At which share of Mg replaced by Al does Mg (hcp) have a volume per atom of 18.989 Å³, within 0.300 Å³? Calculations with PBEsol in VASP 6.6.1 provide the answer. It is worth keeping in mind that the runs are limited to a fixed set of settings, namely 0, 37.5, 62.5, 87.5 and 100 %.

The search begins at 37.5 %, where the value is 19.735 Å³. That is too high, and a single run does not show which way to move, so a second run follows at 0 %. It gives 22.497 Å³. The value moved away from the target, so the next setting is 62.5 %, on the opposite side. The result is 18.195 Å³. Since 37.5 % and 62.5 % are adjacent settings and the target of 18.989 Å³ lies between their results, the search cannot be refined any further. Neither result is within the tolerance. We report 37.5 % as the closer one, with 19.735 Å³. Drawing a straight line between the two results, the target would be reached at about 50 %.